### Crystals that contain gallium: screening by band gap

Which of 9 crystals that contain gallium has a band gap of 0.46 eV, within 0.10 eV? Candidates are calculated one at a time with vdW-DF-cx in VASP. For the structures, a prior PBEsol relaxation was used.

Below, each candidate with its mean atomic mass, which is known beforehand.

```
candidate          mean atomic mass (u)
Ga3Sb2As (Cmc2_1)                    88
GaCu2BSe4 (I-4)                      65
TaGaO4 (I-4m2)                       52
Al3GaSbAs3 (R3m)                     62
LuGaO3 (C2/m)                        59
ZrGa3 (I4/mmm)                       75
TaNbGa2O8 (I-42d)                    45
GaIn3P4 (Cm)                         67
GaIn3AsP3 (Amm2)                     73
```

Within crystals that contain gallium, earlier results mostly pair a higher mean atomic mass with a smaller band gap. The selection follows this.

Starting with TaNbGa2O8, the result is 2.13 eV.

With the value too high, GaCu2BSe4 comes next for its higher mean atomic mass of 65 u, and it gives 0.97 eV.

Above target, so the next pick is GaIn3AsP3, whose mean atomic mass, 73 u, is higher. Result: 0.42 eV.

Found it. This crystal meets the tolerance after three runs.